# Finding the pressure that gives TaC (rock salt) a chosen Fermi velocity

For TaC (rock salt), we look for the pressure at which the Fermi velocity comes to 9.931 ×10⁵ m/s, within 0.020 ×10⁵ m/s. Each run is a calculation with PBEsol in the unnamed plane-wave code. Calculations are available only at the following settings: 0, 4, 8, 12 and 16 GPa.

The first run, at 0 GPa, gives 9.643 ×10⁵ m/s. Since the first run already sat at one end of the range of settings and its value was too low, the remaining candidates all lie on one side of it. Of these, 4 GPa comes next, and it gives 9.724 ×10⁵ m/s. If we draw a straight line through the last two results, it meets the target near 14.2 GPa. We run at 16 GPa, the closest setting available, and obtain 9.944 ×10⁵ m/s. That is close enough to 9.931 ×10⁵ m/s, and the search stops after three runs.